At which pressure does the mean nearest-neighbour distance of Mg2GeSnO6 (R3) reach 1.9456 Å, within 0.0010 Å? We answer this with PBEsol calculations in VASP 6.6.1. Only a fixed set of settings can be used. These are 0, 2, 4 and 8 GPa.

The first setting is 0 GPa. It gives 1.9575 Å. From physics we know that pressure usually brings the atoms closer together. The current value is too high, so we move to 4 GPa. The result is 1.9450 Å. The value matches 1.9456 Å within the tolerance, and no further run is needed. By interpolation, the setting for exactly 1.9456 Å is about 3.81 GPa.